Search over strain along [11-20] under uniaxial stress for a set mean nearest-neighbour distance in TaNbN2 (P-6m2)

The aim is to find the strain along [11-20] under uniaxial stress at which the mean nearest-neighbour distance of TaNbN2 (P-6m2) reaches 2.231 Å, to within 0.001 Å. Calculations with PET-OMat-S in UPET 0.3.1 are used for this. The choice of setting is confined to 0, +1.5, +3 and +4.5 %.

First run: 2.235 Å at 0 %. An extreme setting was tried first and gave too high a value. The remaining options all lie on one side, so +1.5 % comes next: 2.231 Å. That is close enough to 2.231 Å, and the search finishes here.